## Tuning the mean nearest-neighbour distance of SbAsI3Cl3 (single layer) by share of Cl replaced by Br

Sought: the share of Cl replaced by Br at which SbAsI3Cl3 (single layer) has a mean nearest-neighbour distance of 2.516 Å, within 0.005 Å. Calculated with r2SCAN in VASP. Runs are possible only at the following settings: 0, 33.3, 50, 83.3 and 100 %.

A first run at 100 % yields 2.595 Å.
Because the first run, at the end of the range, already came out too high, the search moves to the remaining side and continues with 50 %: 2.532 Å.
By a straight line through the last two runs, the target lies near 37 %. At 33.3 %, the nearest available setting, the result is 2.519 Å.
This is within the tolerance. The search is complete after three runs.

The table below gives every run in order of execution.

| share replaced (%) | mean nearest-neighbour distance (Å) |
|---|---|
| 100 | 2.595 |
| 50 | 2.532 |
| 33.3 | 2.519 |